To find a crystal with a minimum direct gap of 0.689 eV, within 0.060 eV, among 16 crystals of space group I-42m, we calculate the minimum direct gap of the candidates one by one, with PBEsol in GPAW. The crystal structures were relaxed beforehand with r2SCAN. The table below lists the known mean atomic mass of each candidate.

```
candidate,mean atomic mass (u)
Zn2GaAgSe4,78.03
K3AsS4,40.06
MgCd3S4,61.22
ZrCdCu2Se4,80.83
Zr2InAgO6,50.11
Zn2AlCuS4,43.69
BeCd3S4,59.31
Ag3AsS4,65.85
ZnCu2SiTe4,91.37
BeAl2SiAs4,48.84
BeAl2SiP4,26.87
ScTi2AgO6,34.46
Zn2GaCuS4,49.03
NaCu2SbS4,50.01
ZnCd3S4,66.36
YTi2AgO6,38.85
```

We are guided by earlier results for crystals of space group I-42m, in which those with a higher mean atomic mass mostly show a smaller minimum direct gap. We start with ZnCu2SiTe4, which gives 0.219 eV. That is too low, so we turn to a crystal with a lower mean atomic mass: Zn2GaAgSe4, whose mean atomic mass is 78.03 u. It gives 0.663 eV. With this crystal the target of 0.689 eV is met, and the search ends after two runs.